At what biaxial strain in its plane is the ionisation energy of As2SeS2 (single layer) equal to 5.794 eV, within 0.010 eV? PBE calculations in VASP give the answer. Runs are possible only at the following settings: -2, -1, 0, +1 and +2 %.

At 0 % the result is 5.708 eV. The value is below the target. With one run the direction is unknown, so a second run follows at -2 %. It gives 5.562 eV.

A straight line through the two latest runs points to about +1.2 %. The run at +1 %, closest to it, gives 5.757 eV. By a straight line through the last two points, the target lies at about +1.6 %. +2 % is the nearest setting and gives 5.800 eV. That result is close enough to 5.794 eV. The search stops after four runs.

The runs, in the order in which they were carried out, are as follows.

```
strain (%)  ionisation energy (eV)
0                            5.708
-2                           5.562
1                            5.757
2                            5.800
```